**Adjusting share of Pb replaced by Sn to reach a set volume per atom for CdAu3Pb (P3m1)**

PBEsol calculations in VASP are used to find at which share of Pb replaced by Sn the volume per atom of CdAu3Pb (P3m1) equals 21.21 Å³, within 0.04 Å³. The accessible settings are limited to 0, 33.3, 66.7 and 100 %, and no intermediate values can be run.

The search starts at 100 %, which gives 20.66 Å³.

Because the opening run used the extreme setting and fell short of the target, the remaining options all lie on one side of it. Next in line is 66.7 %, with a result of 20.94 Å³.

From a linear estimate through the last two runs, the target lies near 35 %. The run at 33.3 %, the closest available, gives 21.22 Å³.

This is within the tolerance of the target, and the search ends.